At which biaxial strain in the (010) plane does the density of ZnSnS2 (Pm) come to 4.257 g/cm³, within 0.010 g/cm³? We find out with rev-vdW-DF2 in VASP 6.6.1. The runs exist for -4.5, -3, -1.5 and 0 %, and for no other settings.

We begin with 0 %. This gives 4.157 g/cm³. Here stretching a crystal usually lowers its density. Our result is too low, so -3 % is the sensible next step. It yields 4.354 g/cm³. A straight line through the last two runs reaches the target at about -1.5 %. The nearest available setting is -1.5 %. It gives 4.254 g/cm³. This is close enough. We end the search here.